## Search among crystals that contain arsenic for a target band gap

Among 10 crystals that contain arsenic, we looked for a band gap of 0.164 eV to within 0.040 eV, calculating one candidate at a time with SCAN in VASP. Before these calculations, all structures had already been relaxed with PBE. Each candidate's mean atomic mass was available before the search:

```
candidate     structure  mean atomic mass (u)
AlGa4As5            I-4                    68
MnRhBiAs           P3m1                   110
Al4Sb2AsP           R3m                    57
GaIn2Sb2As         Imm2                   103
Al2GaAs2P          Imm2                    51
Cu2PbAsP           P4mm                    88
AlInAs2           P-4m2                    73
AlGa2In3AsP5         P1                    62
SrRu2As2         I4/mmm                    88
AlGa2Sb2As         Imm2                    81
```

Among crystals that contain arsenic, a higher mean atomic mass had mostly gone with a smaller band gap in earlier results, and we chose candidates accordingly.

The search began with MnRhBiAs. Its band gap was 0.000 eV.

The value was below the target. We moved to a lower mean atomic mass and took GaIn2Sb2As (103 u), which gave 0.000 eV.

This was too low, so a crystal with a lower mean atomic mass came next: Cu2PbAsP, whose mean atomic mass is 88 u. It gave 0.000 eV.

Too low. The next candidate, AlGa2Sb2As, had a lower mean atomic mass of 81 u and came out at 0.146 eV.

The result was within the tolerance, and the search ended with this crystal.